We want the volume per atom of LiCuO2 (C2/m) to be 8.79 Å³, within 0.05 Å³, and vary the pressure to get there. The calculations use PBEsol in VASP 6.6.1. The calculations are limited to 0, 2.5, 5 and 10 GPa, and no other settings are possible.

At 0 GPa the result is 9.30 Å³. Current value: too high. Because pressure lowers the volume per atom, the search moves toward 5 GPa. Result: 8.77 Å³. The result falls within the tolerance. No further runs are needed.